### A crystal with a chosen formation energy among crystals that contain titanium

Among 10 crystals that contain titanium, we search for a formation energy of −2.779 eV/atom, with a tolerance of 0.100 eV/atom. The formation energy is calculated for one candidate after another, with LAK in VASP.

Earlier calculations give the mean nearest-neighbour distance for each candidate. They are listed in the table below.

| candidate | structure | mean nearest-neighbour distance (Å) |
|---|---|---|
| TiVSi2 | Cmmm | 2.5281 |
| Ti3Au | Pm-3n | 2.6477 |
| Ba2TiPbO6 | Fm-3m | 2.2076 |
| Hf2TiSnPb4O12 | I4mm | 2.0907 |
| TiTaNb2Re4 | P2/m | 2.7324 |
| TiMo | Cmmm | 2.7121 |
| TiRu | CsCl type | 2.6937 |
| Ti2RuMo | Heusler | 2.7300 |
| HfTiPb2O6 | Amm2 | 2.0321 |
| Mg2HfTiO6 | R3 | 1.9773 |

Among crystals that contain titanium, a larger mean nearest-neighbour distance mostly goes with a higher formation energy. This is known from earlier results. It guided my choice.

For TiTaNb2Re4, the first candidate, we get −0.308 eV/atom.

That value is too high. We move to a smaller mean nearest-neighbour distance and take Ba2TiPbO6, whose mean nearest-neighbour distance is 2.2076 Å. The result is −2.694 eV/atom.

The value is close enough to −2.779 eV/atom. This crystal is the answer.